Among 13 crystals that contain germanium, one is sought whose effective hole mass equals 1.183 mₑ within 0.090 mₑ. The candidates are calculated one after the other with r2SCAN in VASP.

The values of minimum direct gap from earlier calculations are collected in the following table.

\begin{tabular}{lr}
\hline
candidate & minimum direct gap (eV) \\
\hline
Ti2SiGeO8 (C2/m) & 1.6 \\
ZrHf2Ge2O10 (R3m) & 2.5 \\
Si5Ge7 (Pm) & 0.8 \\
Ag2GePbO4 (P-6m2) & 1.4 \\
Ti3GeO8 (Pmmm) & 1.9 \\
Ge2SnS2O4 (P1) & 2.3 \\
Si4GeSn (Imm2) & 0.6 \\
Mg3CdSi2Ge2N8 (P1) & 3.3 \\
MgZrCdGeO6 (R3) & 3.8 \\
SiGe (C2/c) & 0.9 \\
YTaSiGeO8 (I-4m2) & 4.0 \\
ScGe2SbTe5 (Cm) & 0.5 \\
SiGe2 (I-4m2) & 0.7 \\
\hline
\end{tabular}

The choice is guided by earlier results for crystals that contain germanium: where the minimum direct gap is larger, the effective hole mass is mostly larger as well.

The search begins with SiGe2. Its effective hole mass is calculated to be 0.128 mₑ. As the value falls short of the target, the next candidate should have a larger minimum direct gap. This is Ti3GeO8, at 1.9 eV, which gives 1.933 mₑ. A straight line through the last two results puts the target at a minimum direct gap of about 1.4 eV. Of the crystals left, Ag2GePbO4 comes nearest, with 1.4 eV. It gives 1.176 mₑ. The search is thus complete: this crystal meets the requirement within the tolerance.